Calculations with PBE in VASP determine at which pressure the density of TiPbSO2 (P4mm) reaches 6.877 g/cm³ within 0.070 g/cm³. The accessible settings are limited to 0, 5, 10 and 20 GPa.

The calculation at 0 GPa comes first and gives 6.178 g/cm³. The result is too low. It is known that pressure raises the density, which points to 10 GPa. The run at 10 GPa gives 6.926 g/cm³.

The result matches the target of 6.877 g/cm³ within tolerance, and no further runs are needed. An interpolation between the runs puts exactly 6.877 g/cm³ at about 9.34 GPa.